**Volume per atom of Al2PN (R3m) as a function of biaxial strain in the (0001) plane**

Aim: to find the biaxial strain in the (0001) plane at which the volume per atom of Al2PN (R3m) reaches 14.9 Å³, within 0.1 Å³. Method: LDA calculations in GPAW. The protocol allows calculations at -2.4, -1.2, 0, +1.2 and +2.4 % and at no intermediate or further settings.

The first run is made at 0 % and gives 14.6 Å³.

At this stage the result is too low, and stretching a crystal usually gives it more volume. Setting +1.2 % is therefore run next. It gives 14.9 Å³.

With this result inside the tolerance, the search is concluded.